### Finding the biaxial strain in the (010) plane at which Al3GaO6 (Cm) reaches a chosen minimum direct gap

For Al3GaO6 (Cm), the question is what biaxial strain in the (010) plane gives a minimum direct gap of 3.56 eV, within 0.03 eV. Runs at different settings were calculated in SIESTA with LDA. A separate method, PBE, was used to relax the crystal structures before these calculations were made. Only a fixed set of settings is available for the runs, namely 0, +1.5, +3 and +4.5 %.

At 0 %, the first calculation gives 3.75 eV. Since the first result was too high and it came from the setting at the very end of the range, the search had to move in the only direction left. This led to +1.5 %, which gave 3.56 eV. Since this lies within the tolerance, no further runs are needed.